Task for SrTi2PbO6 (P4/mmm): tune the biaxial strain in the (001) plane until the volume per atom hits 12.035 Å³, within 0.020 Å³. All runs use r2SCAN in VASP. The only settings we can calculate are -0.75, 0, +0.75 and +1.5 %.

We begin with 0 %, which yields 12.108 Å³.
We know that stretching a crystal usually gives it more volume. With the value too high, the next setting is -0.75 %, and it returns 11.992 Å³.
The search ends here without a setting that fits. Results for -0.75 % and 0 % lie on either side of 12.035 Å³, and neither is close enough. Of the two, -0.75 % is closest, giving 11.992 Å³. Interpolating linearly between them gives about -0.47 %.